ZnPt3 (Cu3Au type): adjusting the thickness of a film with (111) faces to obtain a set density of states near the Fermi level

For ZnPt3 (Cu3Au type), the thickness of a film with (111) faces was varied to bring the density of states near the Fermi level to 0.956 states/eV per atom, within 0.008 states/eV per atom. Each run was a PBE calculation in FLEUR MaX-R8.1. All crystals had first been relaxed with PBEsol, and these structures were then used for the calculations. For this question, the available settings were 4.5, 6.7, 8.9 and 11.2 Å, and each run used one of these values.

The first run, at 6.7 Å, gave 0.972 states/eV per atom. The value was above the target. Since one run could not show the direction, a second run was made at 11.2 Å, which gave 0.876 states/eV per atom.

Because the target lay between the values at 6.7 Å and 11.2 Å, the next run was placed at 8.9 Å, in between, and it gave 0.951 states/eV per atom. This was within the tolerance of the target, so the search ended.